Which of the crystals that contain gallium has the wanted formation energy

Which of 11 crystals that contain gallium has a formation energy of -0.2104 eV/atom, within 0.0400 eV/atom? To find out, I calculated the formation energy with PBE in the unnamed plane-wave code for one candidate after another.

Here are the candidates with their mean nearest-neighbour distance, as found in earlier calculations:

| candidate | structure | mean nearest-neighbour distance (Å) |
|---|---|---|
| Ba3Sr3GaBiO2 | P-4m2 | 2.842 |
| ZrGa2WO8 | Amm2 | 1.818 |
| Ga4SbAs2P | Cm | 2.459 |
| Sc3GaB2N6 | Cm | 1.782 |
| ScAl3Ga2N6 | C2/m | 2.052 |
| YAlGaN3 | Cc | 1.973 |
| Sc2GaInN4 | P3m1 | 2.065 |
| AlGa2As2N | Pm | 2.184 |
| AlGa3B2P6 | Cm | 2.143 |
| AlGa2PN2 | P3m1 | 2.023 |
| BaMgGa4 | Pmmm | 2.756 |

The choice of candidates follows earlier results for crystals that contain gallium: there, those whose mean nearest-neighbour distance is larger mostly have a formation energy that is higher as well.

1. The search began with AlGa3B2P6, which gave a formation energy of -0.2845 eV/atom.
2. The result was below the target, so the next run was Ga4SbAs2P, with its larger mean nearest-neighbour distance of 2.459 Å. It gave -0.2868 eV/atom.
3. Against the rule of thumb, Ga4SbAs2P took the value further from the target. The mean nearest-neighbour distance evidently does not decide everything, but I continued the search. To bring the value up, I turned to a crystal with a larger mean nearest-neighbour distance. That was BaMgGa4, at 2.756 Å, which gave -0.2364 eV/atom.

Since this result is within the tolerance, I stopped here. This is the crystal the search was for.